The task is to find, among 9 crystals of space group R3m, a crystal whose elastic constant C11 is 141 GPa, with a tolerance of 7 GPa. Each candidate is calculated in turn using LDA in the unnamed code. Each candidate's formation energy, known from earlier work of this kind, is given in the table that follows.

| candidate | formation energy (eV/atom) |
|---|---|
| GaInSeS | -0.565 |
| MgSiN2 | -1.132 |
| ScInCdO4 | -2.340 |
| Ga2AsP | -0.359 |
| Zn2Cd2Te3Se | -0.361 |
| Al2AsP | -0.533 |
| MgSnN2 | -0.473 |
| AlGa4In3P8 | -0.326 |
| MgGeN2 | -0.633 |

For crystals of space group R3m, previous results indicate that the elastic constant C11 is mostly lower where the formation energy is higher. The search makes use of this when choosing the next crystal.

Starting with Al2AsP, we obtain an elastic constant C11 of 150 GPa. That is too high, so the next candidate is a crystal with a higher formation energy: MgSnN2, whose formation energy is -0.473 eV/atom. It gives 241 GPa. Contrary to the rule of thumb, MgSnN2 takes us further from the target. Clearly formation energy is not the only factor, and we continue. Since the value exceeds the target, the next candidate should have a higher formation energy. This is AlGa4In3P8, at -0.326 eV/atom, which yields 145 GPa. This is the crystal that was sought, so the search stops after three runs.